## Selecting among films with (001) faces by surface energy

The runs below search 11 films with (001) faces for one with a surface energy of 1.560 J/m², within 0.080 J/m². Candidates are taken in turn, and each is calculated with LDA in CP2K. Earlier calculations give the mean nearest-neighbour distance of each candidate, and these values are listed in the following table.

| candidate | crystal structure | film | mean nearest-neighbour distance (Å) |
|---|---|---|---|
| Ni3Sn2Bi2(001) | C2/m | 15.6 Å | 2.5583 |
| TiO2(001) | Pbcn | 12.2 Å | 1.8317 |
| ZrN(001) | rock salt | 9.1 Å | 2.1889 |
| GaAlP2(001) | Pmmn | 14.4 Å | 2.4619 |
| GeO2(001) | rutile | 8.7 Å | 1.7942 |
| Ni(001) | fcc | 3.5 Å | 2.3453 |
| CoSi(001) | P2_13 | 6.6 Å | 2.2606 |
| ScInN2(001) | I4_1/amd | 6.8 Å | 2.1830 |
| CdCl2(001) | Pnnm | 9.7 Å | 2.5223 |
| LaAs2(001) | P2_1/c | 5.1 Å | 2.6544 |
| GeSb(001) | rock salt | 5.7 Å | 2.6905 |

The choice of candidates followed a trend seen in earlier results for films with (001) faces, where a larger mean nearest-neighbour distance mostly comes with a lower surface energy. The first candidate is GaAlP2(001), which gives 0.772 J/m². To bring the value up, the search turns to ScInN2(001), which has a smaller mean nearest-neighbour distance of 2.1830 Å. Its result is 1.235 J/m². The result is too low. A crystal with a smaller mean nearest-neighbour distance is chosen next, namely TiO2(001), with 1.8317 Å, and the calculation gives 1.550 J/m². With this the search ended, since this crystal meets the target of 1.560 J/m², after three runs in total.